The question is at which biaxial strain in the (001) plane the minimum optical phonon frequency of YPtSb (half-Heusler) reaches 134.1 cm⁻¹, within 0.6 cm⁻¹. I answered it with PBEsol calculations in Quantum ESPRESSO. We can run the calculations at -2, -1, 0, +1 and +2 % and at no other setting.

Starting at 0 %, the result is 132.1 cm⁻¹. The result lies below the target, so a second point is needed to find the direction. At −2 % the value is 135.8 cm⁻¹. From the last two runs, a linear estimate lands at about −1.1 %. At −1 %, the closest setting available, the result is 134.4 cm⁻¹. The value is acceptably close to 134.1 cm⁻¹, so no further runs are needed.